**Reaching a target uniaxial stress for In2Co (Fddd) by adjusting the strain along [001] under uniaxial stress**

Here is our question. At which strain along [001] under uniaxial stress does the uniaxial stress of In2Co (Fddd) reach -1.202 GPa, within 0.300 GPa? We answer it with HISS calculations in the unnamed code. Only the following settings can be chosen for a run: -1.5, -0.75, +0.75 and +1.5 %.

Our starting point is +1.5 %. There the calculation gives 2.453 GPa. The current value is too high. Here the physics helps, since more stretching needs more tensile stress. The next setting is therefore -0.75 %. It gives -1.289 GPa.

That is what we wanted. The target of -1.202 GPa is reached within the tolerance, and the search ends after two runs. Interpolating between our results gives a more precise estimate. The value -1.202 GPa would be reached at roughly -0.698 %.